The task is to find an ionisation energy of 5.10 eV, within 0.10 eV, among 11 films with (010) faces. Candidates are calculated one at a time using LDA in VASP.

The table lists the mean nearest-neighbour distance for each candidate, taken from earlier calculations.

```
candidate,crystal structure,film,mean nearest-neighbour distance (Å)
Al2Ga2InAs5(010),Imm2,4.0 Å,2.40
ScInCu2O4(010),C2/m,8.1 Å,1.86
SnSiO4(010),Cmmm,12.8 Å,1.84
MgZnO2(010),Cm,4.9 Å,1.88
Na2SO4(010),Fddd,9.5 Å,1.72
TiO2(010),Pbcn,5.4 Å,1.82
Ge2Sb2Se5(010),Cm,11.2 Å,2.58
Al3Sb2As(010),Imm2,12.7 Å,2.52
NbAlO4(010),Cmmm,9.7 Å,1.89
ZnCdSb3I(010),Cc,15.0 Å,2.69
AlIn2As2P(010),Cm,8.2 Å,2.43
```

In earlier results for films with (010) faces, the mean nearest-neighbour distance and the ionisation energy mostly moved in opposite directions, with a larger mean nearest-neighbour distance matching a lower ionisation energy. This informs which candidate comes next.

The calculation for Ge2Sb2Se5(010), the first candidate, yields an ionisation energy of 4.70 eV. The result falls short of the target. We move to a smaller mean nearest-neighbour distance and take Al2Ga2InAs5(010) (2.40 Å), which yields 5.43 eV. The straight line through the last two results reaches the target at a mean nearest-neighbour distance of about 2.48 Å. Next is Al3Sb2As(010), whose mean nearest-neighbour distance of 2.52 Å is nearest, and the result is 5.09 eV. That meets the target of 5.10 eV within the tolerance. The search ends here, after three runs.